The question for PSe (P-3m1) is at which strain along [11-20] under uniaxial stress its mean nearest-neighbour distance reaches 2.498 Å, within 0.001 Å. We are answering it with PBE+D3(BJ) calculations in VASP. Runs are only possible at 0, +0.75, +1.5 and +2.25 %.

First up is the run at +1.5 %, which gives 2.501 Å. Too high so far. To see which way the value moves, we ran a second point at +0.75 % and got 2.504 Å.

The linear estimate from the two most recent runs is about +2.25 %, so we went to the nearest available setting, +2.25 %. That gives 2.498 Å. That result falls inside the tolerance, which completes the search.

The runs above are summed up in the table that follows, in the order we ran them.

| strain (%) | mean nearest-neighbour distance (Å) |
|---|---|
| 1.5 | 2.501 |
| 0.75 | 2.504 |
| 2.25 | 2.498 |